# Identification among crystals that contain oxygen of a crystal with a given refractive index

This entry records the search for a crystal, among 9 crystals that contain oxygen, with a refractive index of 2.470, within 0.040. The refractive index is calculated with PBE in VASP, one candidate at a time.

Previous calculations give the following values of the band gap for the candidates.

| candidate | band gap (eV) |
|---|---|
| LiTa2AgO6 (Cmmm) | 1.65 |
| Mg2ScTaO6 (Pmm2) | 2.60 |
| HfTi3O8 (P2) | 2.67 |
| RbKAl2Ge2O8 (P3) | 3.73 |
| CsClO3 (R3m) | 5.39 |
| K3LiCr2O8 (P-3m1) | 2.83 |
| TaAlPb2O6 (P4/mmm) | 1.56 |
| La3LuCl4O4 (I4mm) | 4.18 |
| La2MgTiO6 (R-3) | 3.20 |

The search is guided by earlier results for crystals that contain oxygen: in these, a larger band gap is mostly accompanied by a lower refractive index.

For the first candidate, La2MgTiO6, the calculation yields 2.284.

With the value too low, Mg2ScTaO6 is chosen next for its smaller band gap of 2.60 eV. The calculation returns 1.921.

The result for Mg2ScTaO6 moved away from the target, contrary to the rule of thumb, which shows that the band gap alone does not decide the outcome. The search continues. With the value too low, TaAlPb2O6 is chosen next for its smaller band gap of 1.56 eV. The calculation returns 2.567.

Linear estimation from the two latest results points to a band gap near 1.72 eV. The remaining candidate closest to this is LiTa2AgO6 (1.65 eV), for which the result is 2.474.

With this result inside the tolerance, the crystal sought has been found after four runs.